The task is to find, among 10 crystals of space group Cc that contain selenium, one whose effective electron mass is 0.117 mₑ to within 0.010 mₑ. Each candidate is calculated in turn with PBE in GPAW 26.7.0.

The table below lists the band gap of each candidate, taken from earlier calculations.

\begin{tabular}{lr}
\hline
candidate & band gap (eV) \\
\hline
Cd3TeSeS & 0.5 \\
GeSe4C & 1.2 \\
AlAgSeS & 1.4 \\
BiSbSe3 & 0.7 \\
Li2GeSe3 & 1.6 \\
In2Se3 & 0.6 \\
AlGaSe3 & 1.3 \\
LiPSe2 & 0.8 \\
GaCuSeS & 0.3 \\
AlAgTeSe & 1.0 \\
\hline
\end{tabular}

For crystals of space group Cc that contain selenium, earlier results give a useful rule: the band gap and the effective electron mass mostly rise together, so a larger band gap points to a larger effective electron mass. We let this guide the search.

We begin with GaCuSeS, which gives 0.065 mₑ. The result is below the target, so the next candidate should have a larger band gap. We take Cd3TeSeS, whose band gap is 0.5 eV, and get 0.066 mₑ. To bring the result up, we pick a crystal with a larger band gap, namely In2Se3 at 0.6 eV. The calculation gives 0.123 mₑ. So this crystal fits the target within the tolerance, and we stop here.